At which strain along [100] under uniaxial stress does the volume per atom of TiTaSi4 (F222) come to 14.83 Å³, within 0.03 Å³? The question was answered with PET-OMat-S calculations carried out in UPET 0.3.1. Runs are available at 0, +1.5, +3 and +4.5 % and at no other settings, which means the setting in question can only be one of these.

At 0 %, the first value obtained is 14.45 Å³. It is known that stretching a crystal usually gives it more volume. With the current value too low, this pointed the search toward +3 %, and the run there gave 14.74 Å³. A straight line through the last two runs reaches the target at about +3.9 %, so the nearest available setting, +4.5 %, is taken next and gives 14.89 Å³. The search ended without a setting inside the tolerance. Between the neighbouring settings +3 % and +4.5 %, the results bracket 14.83 Å³, yet both miss it by too much. The closest is +4.5 % with 14.89 Å³, while linear interpolation places the target near +3.9 %.